## The density of states near the Fermi level across crystals that contain niobium: a search for a set value

Among 13 crystals that contain niobium, one with a density of states near the Fermi level of 0.319 states/eV per atom to within 0.030 states/eV per atom is sought. Candidates are calculated one after another, using TM in VASP. The volume per atom of each candidate is known from earlier calculations and is listed below.

| candidate | volume per atom (Å³) |
|---|---|
| TaNbN2 (Pmm2) | 10.80 |
| TiNbN2 (Pmm2) | 10.28 |
| ZrNb3CN3 (Amm2) | 11.19 |
| ZrTiNbN3 (Imm2) | 10.77 |
| NbPtRh2 (P4/mmm) | 14.73 |
| NbPt (Pmma) | 16.00 |
| NbVN2 (Pmm2) | 9.73 |
| NbPtRu2 (P4/mmm) | 14.68 |
| TiNbSi4 (Amm2) | 14.22 |
| NbMoN2 (P-6m2) | 10.45 |
| Nb4Al3 (P6/mmm) | 16.56 |
| NbPtMo2 (P4/mmm) | 15.87 |
| HfTa2NbN4 (Pmm2) | 11.01 |

For crystals that contain niobium, earlier results indicate that the density of states near the Fermi level is mostly higher where the volume per atom is larger. This trend is used to select the next candidate. The first calculation, for TiNbSi4, gives 0.417 states/eV per atom. This is above the target, so a crystal with a smaller volume per atom is taken next: ZrNb3CN3, with a volume per atom of 11.19 Å³. It gives 0.331 states/eV per atom. The target of 0.319 states/eV per atom is met by ZrNb3CN3, which gives 0.331 states/eV per atom.